Using PBEsol in VASP 6.6.1, we calculate the volume per atom of Cd3BN3 (P4/mmm) at several settings of the strain along [100] under uniaxial stress, looking for the one that gives 13.394 Å³ within 0.007 Å³. Runs are available at -1, 0, +1 and +2 % and at no other settings.

We start at 0 % and get 13.297 Å³. The result is too low, and stretching a crystal usually gives it more volume. Following that, we choose +1 % for the next run and obtain 13.344 Å³. A straight line through the last two runs reaches the target at about +2.1 %. The nearest available setting is +2 %, which gives 13.391 Å³. This is within the tolerance of the target, so the search ends here after three runs.

The runs described so far are summarised below, in the order in which they were done.

```
strain (%)  volume per atom (Å³)
0                         13.297
1                         13.344
2                         13.391
```